This section identifies a crystal among 11 crystals that contain phosphorus whose minimum direct gap equals 7.47 eV within 0.20 eV. Each candidate is calculated in turn with PBE+D3 in CP2K. We list the known mean atomic mass of the candidates below.

```
candidate        mean atomic mass (u)
AlBPN (P3m1)                       21
Al4As3P (R3m)                      45
AlPO4 (I-4)                        20
GaIn2P3 (Imm2)                     65
Al6AsP5 (P3m1)                     33
BPO4 (I-4)                         18
P4S3O3 (C2)                        27
Al3SbP2 (I-4m2)                    44
GaAlP2 (R3m)                       40
MgSiP2 (I-42d)                     29
GaPO4 (I-4)                        27
```

The choice of candidates follows a trend seen in earlier results for crystals that contain phosphorus. In these, a higher mean atomic mass usually comes with a smaller minimum direct gap. We start with AlBPN and obtain a minimum direct gap of 1.40 eV. A lower mean atomic mass should raise the result, so we calculate BPO4, with 18 u, and find 7.59 eV. With this result inside the tolerance, the search identifies this crystal and concludes after two runs.